### Tuning the density of Ag5PdSn2 (Pmm2) through the biaxial strain in the (100) plane

The aim is to find the biaxial strain in the (100) plane at which Ag5PdSn2 (Pmm2) has a density of 9.616 g/cm³, to within 0.010 g/cm³. The runs use MACE-MPA-0 in MACE 0.3.16. Keep in mind that runs are restricted to 0, +1, +2 and +3 %.

The first run, at 0 %, gives 9.703 g/cm³.

The value so far is too high. Since stretching a crystal usually lowers its density, the next setting to try is +2 %. It gives 9.531 g/cm³.

Drawing a straight line through the last two results gives roughly +1.0 %. The nearest setting we can use is +1 %, and it gives 9.618 g/cm³.

That matches 9.616 g/cm³ within the tolerance, so no more runs are needed.